### Thickness of a film with (001) faces as a control on the minimum direct gap of PbO2 (rutile)

Using HSE06 in VASP, the thickness of a film with (001) faces is varied until the minimum direct gap of PbO2 (rutile) lies within 0.1 eV of 1.0 eV. All calculations start from structures previously relaxed with r2SCAN. Only the settings 3.4, 5.1, 6.8 and 8.5 Å were available for the runs.

At 6.8 Å, the first run yields 1.3 eV.

The result lies above the target. To find out which way to move, the next run is made at 3.4 Å, which gives 2.5 eV.

Reversing direction, the next run is made at 8.5 Å and gives 1.0 eV.

With this value inside the tolerance, the search stops after three runs.